A volume per atom of 9.89 Å³, within 0.60 Å³, was sought among 9 crystals that contain boron by calculating one candidate at a time with PBE in VASP.

For all candidates, the mean atomic mass is known in advance, as listed below.

<table>
<tr><th>candidate</th><th>structure</th><th>mean atomic mass (u)</th></tr>
<tr><td>Y3CrB7</td><td>Cmcm</td><td>35.85</td></tr>
<tr><td>Al3B2Sb4As</td><td>Imm2</td><td>66.45</td></tr>
<tr><td>HfMnIr2B2</td><td>P-62m</td><td>106.58</td></tr>
<tr><td>CrCoB8</td><td>C2/m</td><td>19.74</td></tr>
<tr><td>Mg2MnB6</td><td>C2/m</td><td>18.71</td></tr>
<tr><td>NdB6</td><td>Pm-3m</td><td>29.87</td></tr>
<tr><td>Al3GeB5</td><td>Amm2</td><td>23.07</td></tr>
<tr><td>Mn2Mo4B</td><td>Fd-3m</td><td>72.07</td></tr>
<tr><td>In3BAs4</td><td>Pm</td><td>81.87</td></tr>
</table>

Earlier results for crystals that contain boron show that those with a higher mean atomic mass mostly have a larger volume per atom. This relation was used to guide the choice of candidates. The first candidate is Mn2Mo4B, whose volume per atom was calculated as 13.40 Å³. A crystal with a lower mean atomic mass was needed after this high value, and Al3B2Sb4As, at 66.45 u, was calculated, giving 24.11 Å³. The calculation for Al3B2Sb4As contradicted the rule of thumb by moving away from the target. Other factors besides the mean atomic mass are therefore involved, and the search was continued. As the value exceeded the target, CrCoB8, whose mean atomic mass is lower at 19.74 u, was calculated next and gave 7.44 Å³. A straight line through the last two results places the target at a mean atomic mass of about 26.60 u. Of the remaining candidates, NdB6 comes nearest (29.87 u), and it gave 10.09 Å³. The result matches the target of 9.89 Å³, and the search among the crystals was ended.